Tuning the band gap of ZnSnS2 (R3m) by number of layers

This section locates, by GLLB-SC calculations in GPAW, the number of layers for which the band gap of ZnSnS2 (R3m) equals 2.95 eV within 0.05 eV. The crystal structures had been relaxed with rev-vdW-DF2 before these calculations. Calculations are available only at 1, 2, 3 and 4 layers.

At 4 layers, the first calculation yields 1.89 eV. Because the first run, at the end of the range, produced a value below the target, the search continued on the only side left. The run at 2 layers gave 2.37 eV. We continue in the same direction to 1 layer, since the previous step did not go far enough. This gives 2.97 eV. With this, the search for 2.95 eV is complete after three runs.